**Volume per atom of CsCdF3 (cubic perovskite) as a function of biaxial strain in the (001) plane**

Here the volume per atom of CsCdF3 (cubic perovskite) should come out at 17.816 Å³, within 0.050 Å³. The unknown is the biaxial strain in the (001) plane. We search for it with r2SCAN runs in VASP 6.6.1. Runs are only possible at -2, -1, 0, +1 and +2 %.

The first run is at +2 %. It gives 18.563 Å³. The current value is too high. It is known that stretching a crystal usually gives it more volume. This points towards +1 %, which gives 18.310 Å³. From the last two runs, a linear estimate gives roughly -1.0 %. The closest setting we can use is -1 %. There the value is 17.835 Å³. That is close enough to 17.816 Å³. The search stops after three runs.